The task is to find the pressure at which AlN (wurtzite) has a lattice parameter a of 3.104 Å, within 0.003 Å. Calculations with PBE in Quantum ESPRESSO provide the answer. For this task, you pick your runs from 0, 3, 6, 9 and 12 GPa and from nothing else.

The search begins at 0 GPa, which gives 3.132 Å. The current value is too high. From physics we know that pressure usually shortens the lattice parameters, so 3 GPa is the sensible next choice. It yields 3.117 Å.

The last two runs, joined by a straight line, suggest about 5.6 GPa. The closest available choice is 6 GPa, and it yields 3.103 Å. This lies within the tolerance, so the search stops.